**Determination of the pressure that yields a target density in Al4GeC2 (R3m)**

At which pressure does the density of Al4GeC2 (R3m) attain 3.42 g/cm³, within a tolerance of 0.01 g/cm³? This question is addressed by PET-OMAD-S calculations in UPET 0.3.1. The available runs are restricted to settings of 0, 1.5, 3 and 6 GPa.

We begin at 6 GPa, which gives 3.62 g/cm³. The value obtained so far is too high. Since pressure raises the density, the next run used 3 GPa, which gave 3.53 g/cm³. The straight line through the preceding two runs meets the target at roughly -0.7 GPa. At the nearest available setting, 0 GPa, the result is 3.42 g/cm³. The result agrees with the target of 3.42 g/cm³ within the tolerance, which concludes the search.